**Matching a desired ionisation energy across sheets that contain platinum**

We seek, among 10 sheets that contain platinum, a crystal whose ionisation energy equals 6.3 eV to within 0.1 eV, calculating the ionisation energy of each candidate in turn with VASP 6.6.1 using HSEsol. All crystals were first relaxed at the PBEsol level, and these structures were then used throughout.

The table below lists the band gap of each candidate, taken from earlier calculations.

```
candidate,band gap (eV)
PtSnS4,2.143
PtSnSe4,1.522
PtS2,2.614
Hf4PtSnS12,2.101
PtSe2,1.959
Pt3SnS8,2.275
PtSnTeSeS2,0.807
ZrPtSnSe6,1.360
PtTe2,1.125
PtSnSe2S2,1.531
```

Among sheets that contain platinum, earlier results indicate that a larger band gap mostly goes together with a higher ionisation energy, which served as a guide in selecting the next candidate.

1. The search starts with PtSnSe4, for which the calculation gives 6.1 eV.
2. Since the target is undershot, the next candidate is PtSnSe2S2, whose band gap is larger at 1.531 eV, and it returns 6.1 eV.
3. As the result falls short of the target, the search turns to a crystal with a larger band gap, namely PtSe2 (1.959 eV), and obtains 6.3 eV.

As this result meets the target within the tolerance, this crystal is the one being looked for, and the search was complete after three runs.